LiGa2Ir (Heusler): reaching a set linear thermal expansion coefficient at 300 K by adjusting pressure

The aim of this search is the pressure that brings the linear thermal expansion coefficient at 300 K of LiGa2Ir (Heusler) to 11.25 ×10⁻⁶/K within 0.20 ×10⁻⁶/K. All runs use PBEsol in VASP. Runs are possible only at 0, 3, 6, 9 and 12 GPa, so the answer has to come from these settings.

My first calculation was at 0 GPa. The result is 12.80 ×10⁻⁶/K. Since the first value, taken at one end of the available settings, was too high, the remaining candidates all lie on a single side. Next comes 3 GPa, and it gives 11.28 ×10⁻⁶/K. Since this is within the tolerance, no further runs were needed.